Question: at which biaxial strain in the (0001) plane does the density of MgZnO2 (R-3m) reach 5.53 g/cm³, within 0.02 g/cm³? Answered by calculations with PBEsol in the unnamed plane-wave code. The calculations can be done at -4.5, -3, -1.5 and 0 % and at no other settings.

First run at -1.5 %: 5.42 g/cm³. Value too low at this point. Because stretching a crystal usually lowers its density, the correction points toward -4.5 %. Run at -4.5 %: 5.66 g/cm³.

The last two runs, joined by a straight line, put the target near -2.9 %. At -3 %, the nearest setting, the result is 5.53 g/cm³. That meets the target 5.53 g/cm³ within tolerance. Search stopped after three runs.